# Reaching a chosen volume per atom in Si2Ge5Sn (R3m) by adjusting biaxial strain in the (0001) plane

For Si2Ge5Sn (R3m), we search for the biaxial strain in the (0001) plane that yields a volume per atom of 24.67 Å³, allowing a deviation of 0.06 Å³. Each trial is a calculation with PBE in VASP. For this question we are restricted to runs at -1.5, -0.75, 0, +0.75 and +1.5 %.

A first calculation at 0 % returns 24.34 Å³. The result up to this point is too low. It is known that stretching a crystal usually gives it more volume, so the setting has to be shifted accordingly, and with +1.5 % the calculation gives 24.93 Å³. A linear estimate from the last two runs places the target at roughly +0.84 %, so the next run is at the nearest available setting, +0.75 %. It gives 24.63 Å³. The result is close enough to the target value of 24.67 Å³ to fall within the tolerance, and the search is complete after three runs.